**Screening crystals that contain palladium for a given value of net spin moment per atom**

This section searches 9 crystals that contain palladium for one whose net spin moment per atom is 0.732 μB, within 0.060 μB. Each candidate is calculated in turn with PBEsol in GPAW 26.7.0. Structural relaxation had been done earlier, with PBE.

Earlier calculations provide the density of states near the Fermi level for every candidate, as listed in the table.

| candidate | structure | DOS within 0.2 eV of the Fermi level (states/eV per atom) |
|---|---|---|
| NiPd | NiAs type | 1.83 |
| Fe2Pd3Pt3 | P-4m2 | 1.03 |
| Fe2CoPd | P4/mmm | 0.71 |
| MnPd | NiAs type | 0.69 |
| Ni3Pd | Fm-3m | 1.65 |
| CoNi2Pd | P4/mmm | 1.13 |
| FeNi4Pd2Pt | P4mm | 1.24 |
| Co3Pd3Si2Ge | P-6 | 0.94 |
| Fe3Pd3Pt2 | P-4m2 | 0.91 |

Since earlier results for crystals that contain palladium show that those with a higher density of states near the Fermi level mostly have a smaller net spin moment per atom, the density of states near the Fermi level of each candidate offered a guide to where its net spin moment per atom would lie.

Co3Pd3Si2Ge is calculated first. Its net spin moment per atom is 0.223 μB. The result lies below the target. The next candidate therefore has a lower density of states near the Fermi level: MnPd, at 0.69 states/eV per atom, which gives 2.124 μB. According to a straight line through the last two results, a density of states near the Fermi level of about 0.87 states/eV per atom should meet the target. The closest of the remaining crystals is Fe3Pd3Pt2, with 0.91 states/eV per atom, which gives 1.339 μB. The search stops without a match. Based on the values obtained so far, a suitable crystal would need a density of states near the Fermi level from 0.91 states/eV per atom to 0.94 states/eV per atom, and no remaining candidate has one in that range. Of the crystals computed, Co3Pd3Si2Ge came nearest, with 0.223 μB.